# Finding the biaxial strain in the (010) plane that gives WMo3S8 (Imm2) a chosen volume per atom

For WMo3S8 (Imm2), we look for the biaxial strain in the (010) plane at which the volume per atom comes to 17.05 Å³, within 0.06 Å³. Each run is a calculation with PBE+D3(BJ) in VASP 6.6.1. Calculations are available only at the following settings: -2, -1, 0, +1 and +2 %.

We start at 0 % and obtain 17.30 Å³. The value so far is too high. Since stretching a crystal usually gives it more volume, the next setting should lie on the side this indicates, so we try -2 %. It gives 16.73 Å³. A linear estimate from the last two runs puts the target at about -0.9 %. The nearest setting we can use is -1 %, and it gives 17.02 Å³. This is within the tolerance of the target, so the search ends here.

The following table gathers every run from this section, in the order in which it was performed.

```
strain (%),volume per atom (Å³)
0,17.30
-2,16.73
-1,17.02
```